The target is a minimum direct gap of 1.6 eV, within 0.1 eV. The candidates are 11 crystals of three elements. Each is calculated in turn with r2SCAN+D3(BJ) in VASP 6.6.1. The geometry of each crystal was first relaxed with PBEsol. The following table shows the mean atomic mass for each candidate. These values are known in advance.

| candidate | structure | mean atomic mass (u) |
|---|---|---|
| Mg3HgSe4 | Pm | 73.67 |
| Ge5PbC6 | P3m1 | 53.53 |
| Al2SbP | R3m | 51.67 |
| AgBiO2 | C2/m | 87.21 |
| Si2PbC3 | P3m1 | 49.90 |
| SiGe3O8 | R-3 | 31.16 |
| K5AgTe3 | P-62m | 76.24 |
| ZnHgSe2 | P6_3mc | 105.98 |
| GaAlN2 | Cm | 31.18 |
| GaAlSb2 | Cm | 85.06 |
| Mg5ZnO6 | P-3m1 | 23.57 |

Among crystals of three elements, a higher mean atomic mass mostly goes with a smaller minimum direct gap. Earlier results show this. We use it to pick the next candidate.

The search begins with ZnHgSe2. It gives 0.3 eV.

The result lies below the target. So we move to a lower mean atomic mass. K5AgTe3, with 76.24 u, gives 1.6 eV.

That is the crystal we wanted. The search took two runs.